Using VASP 6.6.1 with rev-vdW-DF2, we looked for the pressure at which Ta4WN4Cl4 (P3m1) attains a density of 8.553 g/cm³, accepting results within 0.050 g/cm³. Runs are available at 0, 2, 4 and 6 GPa and at no other settings.

At 0 GPa, the starting point, the result is 8.165 g/cm³.

The value so far is too low. Since pressure raises the density, the next run moved to 2 GPa, which gave 8.552 g/cm³.

The result falls within the tolerance, so this setting is the one we keep.